**Screening crystals of space group P3m1 that contain phosphorus for a chosen minimum optical phonon frequency**

Out of 8 crystals of space group P3m1 that contain phosphorus, we wanted the one whose minimum optical phonon frequency is 72.4 cm⁻¹, give or take 2.0 cm⁻¹. Each candidate was calculated in turn with PET-OMat-S+D3(BJ), using UPET. The table below gives the mean atomic mass of each candidate, which was known in advance.

| candidate | mean atomic mass (u) |
|---|---|
| SiGeP2 | 41 |
| In2AsP | 84 |
| LuCuPI | 99 |
| Al2GaSbP2 | 51 |
| Be2PI | 44 |
| ZrPCl | 53 |
| Al3Ga3As5P | 58 |
| Al3Ga3AsP5 | 43 |

For crystals of space group P3m1 that contain phosphorus, earlier results suggest a trend: the mean atomic mass and the minimum optical phonon frequency tend to move in opposite directions, so those with a higher mean atomic mass mostly have a lower minimum optical phonon frequency. This guides which one to pick. The first candidate is In2AsP, and its minimum optical phonon frequency comes out at 28.8 cm⁻¹. The value is too low. Going to a lower mean atomic mass leads to Al3Ga3As5P at 58 u, which gives 38.8 cm⁻¹. Too low, so the next choice is a crystal whose mean atomic mass is lower. That is SiGeP2, at 41 u, and it comes out at 73.5 cm⁻¹. That is close enough to 72.4 cm⁻¹, so the search stops with this crystal.